Using PBEsol in VASP, we search for the pressure at which the volume per atom of MgZnSe2 (R3m) equals 23.61 Å³ within 0.10 Å³. The available settings are limited to 0, 1.5, 3, 4.5 and 6 GPa.

We start at 4.5 GPa and obtain 22.60 Å³. So far the result is too low, and pressure lowers the volume per atom. The search therefore moves to 3 GPa, giving 23.08 Å³.

A straight line through the last two results meets the target at about 1.3 GPa, so we run at the nearest available setting, 1.5 GPa, and get 23.62 Å³. The result meets the target of 23.61 Å³ within tolerance, and the search is complete.